Tuning the strain normal to the plane of NiPd2PtSi4 (Pm) by biaxial strain in the (001) plane

Using MACE-MPA-0 in MACE 0.3.16, I searched for the biaxial strain in the (001) plane at which NiPd2PtSi4 (Pm) has a strain normal to the plane of -1.499 %, within 0.100 %. The answer has to come from runs at -1.5, -0.75, +0.75 and +1.5 %, as I cannot run at any other setting.

My first run was at +0.75 %, and the result is -0.727 %.

So far the value is too high. Since a crystal that is stretched in a plane usually gets thinner across it, I moved to +1.5 %, which gives -1.450 %. The result meets the target of -1.499 % within the tolerance, so the search ends after two runs.